**Screening of crystals of space group Pmma for density**

Calculations with PBE in the unnamed plane-wave code are used to search 13 crystals of space group Pmma for a density of 5.869 g/cm³, within 0.300 g/cm³. One candidate is calculated at a time. The mean atomic masses of the candidates are known beforehand and are tabulated below.

| candidate | mean atomic mass (u) |
|---|---|
| Te | 127.60 |
| B | 10.81 |
| CoSi | 43.51 |
| NaF | 20.99 |
| Ge4S | 64.52 |
| GaMo | 82.84 |
| KHf | 108.79 |
| Si | 28.09 |
| BP | 20.89 |
| NaY | 55.95 |
| BiH | 104.99 |
| GaAs | 72.32 |
| IrAs | 133.57 |

Previous results for crystals of space group Pmma suggest that a higher mean atomic mass is mostly accompanied by a higher density. The next candidate is chosen on this basis.

A first calculation, for NaF, gives 2.690 g/cm³. To raise the result, the next crystal has a higher mean atomic mass: Ge4S, at 64.52 u. Its calculation gives 4.333 g/cm³. A linear estimate from the last two results places the target near a mean atomic mass of 105.22 u. The closest remaining candidate is BiH, at 104.99 u. Its result is 7.773 g/cm³. Using a linear estimate from the last two results, the target corresponds to a mean atomic mass of about 82.59 u. GaMo is closest with 82.84 u, and its calculation yields 8.970 g/cm³. Contrary to the rule of thumb, the result for GaMo is further from the target than before. This shows that the mean atomic mass is not all that matters, and the search goes on. To lower the result, the next crystal has a lower mean atomic mass: GaAs, at 72.32 u. Its calculation gives 5.934 g/cm³. This crystal matches the target of 5.869 g/cm³ within the tolerance. The search ends after five runs.